## Finding the strain along [11-20] under uniaxial stress that gives SrBi2O6 (P-31m) a target band gap

Target: a band gap of 1.105 eV for SrBi2O6 (P-31m), within 0.007 eV. I vary the strain along [11-20] under uniaxial stress and calculate with PBEsol+D3(BJ), using Quantum ESPRESSO. Structural relaxation was done separately, with r2SCAN. I have no settings other than 0, +1, +2 and +3 % to work with.

The first run, at 0 %, gives 1.251 eV.

Since the first run sat at an extreme setting and gave too high a value, only one direction is left to search. The next run used +2 %. It gave 1.161 eV.

A straight line through the last two runs reaches the target at about +3.2 %. The nearest setting available is +3 %, which gives 1.110 eV.

This is close enough to 1.105 eV. The search ends after three runs.